**Effect of biaxial strain in the (001) plane on the density of MnFe2CoB2 (Cm), with a target value in view**

Question: what biaxial strain in the (001) plane gives MnFe2CoB2 (Cm) a density of 7.83 g/cm³, within 0.02 g/cm³? The runs below use SevenNet-0 as implemented in SevenNet. I can run calculations only at the following settings: -1.6, -0.8, 0, +0.8 and +1.6 %.

The first run, at 0 %, gives 7.70 g/cm³. The value so far is too low. Since stretching a crystal usually lowers its density, I moved to -1.6 %, which gives 7.86 g/cm³. The results at -1.6 % and 0 % bracket the target. I try -0.8 % in between and get 7.78 g/cm³. I stop here without a hit. The target, 7.83 g/cm³, falls between the results for the adjacent settings -1.6 % and -0.8 %, and neither result is close enough. I record -1.6 % as the closest, with 7.86 g/cm³, and a linear estimate of about -1.30 % for the point where 7.83 g/cm³ would be reached.